Search for a target surface energy among films with (10-10) faces

The question considered is which of 14 films with (10-10) faces reaches a surface energy of 3.130 J/m², with a tolerance of 0.100 J/m². The surface energy is computed candidate by candidate, with r2SCAN in the unnamed plane-wave code. For reference, the mean nearest-neighbour distances of the candidates, taken from earlier calculations, are as follows.

| candidate | crystal structure | film | mean nearest-neighbour distance (Å) |
|---|---|---|---|
| CuSn(10-10) | NiAs type | 3.6 Å | 2.5436 |
| Zr6ZnSb2(10-10) | P-62m | 6.6 Å | 2.8216 |
| Mo2C(10-10) | P-31m | 18.0 Å | 2.0837 |
| WMoN2(10-10) | P-3m1 | 9.8 Å | 2.1126 |
| RhTe2(10-10) | CdI2 type | 10.2 Å | 2.5890 |
| Ag2Pd7(10-10) | P-31m | 8.3 Å | 2.6979 |
| Al5W(10-10) | P6_322 | 8.5 Å | 2.6537 |
| Y(10-10) | hcp | 12.5 Å | 3.4968 |
| InSn(10-10) | NiAs type | 8.0 Å | 3.0118 |
| HfCr2(10-10) | P6_3/mmc | 4.3 Å | 2.4020 |
| BaMo3Se3(10-10) | P6_3/m | 7.7 Å | 2.7218 |
| AlAgO2(10-10) | R-3m | 4.2 Å | 1.9072 |
| GaAs(10-10) | wurtzite | 17.5 Å | 2.4285 |
| Nb2AlC(10-10) | P6_3/mmc | 13.4 Å | 2.3182 |

The choice of candidate is guided by earlier results for films with (10-10) faces: where the mean nearest-neighbour distance is larger, the surface energy is mostly lower.

Calculated first, Nb2AlC(10-10) has a surface energy of 2.976 J/m².

This result is too low. A crystal with a smaller mean nearest-neighbour distance is therefore next. This is Mo2C(10-10), with a mean nearest-neighbour distance of 2.0837 Å. It gives 3.163 J/m².

This crystal is the one that was sought, and the search ends here.